Reaching a chosen volume per atom in GaIn3Sb2P2 (R3m) by adjusting the biaxial strain in the (0001) plane

The target is a volume per atom of 31.26 Å³ (within 0.08 Å³) for GaIn3Sb2P2 (R3m). Calculations with rev-vdW-DF2 in CP2K 2026.2 locate the required biaxial strain in the (0001) plane. Within this study, simulations are restricted to 0, +1.2, +2.4 and +3.6 %.

The first run, at 0 %, gives 29.70 Å³. At this stage the result is too low. It is known that stretching a crystal usually gives it more volume. The search therefore moves to +1.2 %, which yields 30.23 Å³. Following a straight line through the latest pair of runs points to roughly +3.5 %. The calculation at +3.6 % returns 31.29 Å³. Agreement with the target of 31.26 Å³ is within the tolerance, which concludes the search after three runs.